**Progress on adjusting pressure to bring the density of Si4PbC7 (P-6) to a target value**

For Si4PbC7 (P-6), the task is to tune the pressure until the density is 4.347 g/cm³, within 0.010 g/cm³. Each setting is calculated with PBE+D3(BJ) in Quantum ESPRESSO. The available settings are 0, 1, 2 and 3 GPa, and any answer must come from this list.

At 0 GPa, the starting point, the result is 4.164 g/cm³. Our current value was too low. Physics helps here: pressure raises the density. That fixes the side of the next setting, 2 GPa, and the run there gave 4.348 g/cm³. The value is within the tolerance, and we stopped the search at this point, after two runs in total. If we interpolate between the runs, the setting for exactly 4.347 g/cm³ comes out near 1.99 GPa.